Our task is to find, among 14 crystals that contain ruthenium, a crystal whose formation energy equals −0.82 eV/atom within 0.04 eV/atom. Calculations with PBEsol in Quantum ESPRESSO are carried out for one candidate at a time. The table below gives the mean atomic mass of every candidate, which is known beforehand.

<table>
<tr><th>candidate</th><th>mean atomic mass (u)</th></tr>
<tr><td>NiRuGe2 (Pmc2_1)</td><td>76.26</td></tr>
<tr><td>Ta2VRu3Si3 (Amm2)</td><td>88.92</td></tr>
<tr><td>TiRuSi (Pnma)</td><td>59.01</td></tr>
<tr><td>TaNbRu9W (P3m1)</td><td>113.94</td></tr>
<tr><td>Ti3Ru4 (I4/mmm)</td><td>78.27</td></tr>
<tr><td>Ru4AsP (P4mm)</td><td>85.03</td></tr>
<tr><td>IrRuSi2 (P2_1)</td><td>87.36</td></tr>
<tr><td>TaRu (CsCl type)</td><td>141.01</td></tr>
<tr><td>Ca2TiRuO6 (Pmm2)</td><td>32.51</td></tr>
<tr><td>Sc3RhRu2 (P-3m1)</td><td>73.32</td></tr>
<tr><td>Ru2MoSi6 (I4/mmm)</td><td>51.84</td></tr>
<tr><td>NiPdRu2Si4 (Pm)</td><td>59.95</td></tr>
<tr><td>IrRu3O8 (P2/m)</td><td>51.95</td></tr>
<tr><td>Cu2Ru (antifluorite)</td><td>76.05</td></tr>
</table>

The choice is guided by a tendency seen in earlier results for crystals that contain ruthenium: a higher mean atomic mass mostly goes with a higher formation energy.

The first calculation, for Sc3RhRu2, yields a formation energy of −0.69 eV/atom.

Too high a value calls for a lower mean atomic mass. The next candidate is NiPdRu2Si4, at 59.95 u, and it yields −0.63 eV/atom.

The result for NiPdRu2Si4 has moved away from the target, contrary to the rule of thumb. Evidently the mean atomic mass is not all that determines the outcome. The search continues. Since the value is too high, the next candidate should have a lower mean atomic mass. We choose IrRu3O8 (51.95 u), which gives −1.07 eV/atom.

A straight line through the last two results puts the target at a mean atomic mass of about 56.50 u. Of the remaining candidates, TiRuSi comes nearest (59.01 u), and it gives −0.85 eV/atom.

This crystal is therefore the one sought, and the search ends here.